### Determination of the pressure that yields a prescribed lattice parameter b in Y2PF3 (Cmmm)

At which pressure does the lattice parameter b of Y2PF3 (Cmmm) come to 8.64 Å, within 0.01 Å? This is determined below with PET-MAD-S 1.6 in UPET. The settings considered here are restricted to 0, 2, 4 and 6 GPa.

Starting at 2 GPa, the calculation gives 8.58 Å. It is known that pressure usually shortens the lattice parameters. With the current value too low, the calculation was therefore repeated at 0 GPa, which yielded 8.64 Å. The target is thus reached within the tolerance, and the search was completed after two runs.